## Finding a target density of states near the Fermi level among crystals with the rock-salt structure that contain sulfur

The target is a density of states near the Fermi level of 0.44 states/eV per atom, with a tolerance of 0.01 states/eV per atom, among 9 crystals with the rock-salt structure that contain sulfur. Each candidate is calculated separately with PBE in FLEUR. These runs start from structures that had already been relaxed with PBEsol.

The mean atomic mass is already known for every candidate and is listed below.

```
candidate	mean atomic mass (u)
HgS	116.33
ScS	38.51
GdS	94.66
LaS	85.48
LuS	103.52
InS	73.44
NaS	27.52
MnS	43.50
YS	60.48
```

The choice follows a trend seen in earlier results for crystals with the rock-salt structure that contain sulfur: those with a higher mean atomic mass mostly have a lower density of states near the Fermi level.

The search begins with LaS, which gives 0.55 states/eV per atom. To bring the value down, the next candidate has a higher mean atomic mass: GdS (94.66 u). The result is 0.77 states/eV per atom. The result for GdS moved away from the target, against the rule of thumb, so the mean atomic mass is not all that matters here. The search goes on. To bring the value down, the next candidate has a higher mean atomic mass: HgS (116.33 u). The result is 0.44 states/eV per atom. With this result inside the tolerance, the search is complete after three runs.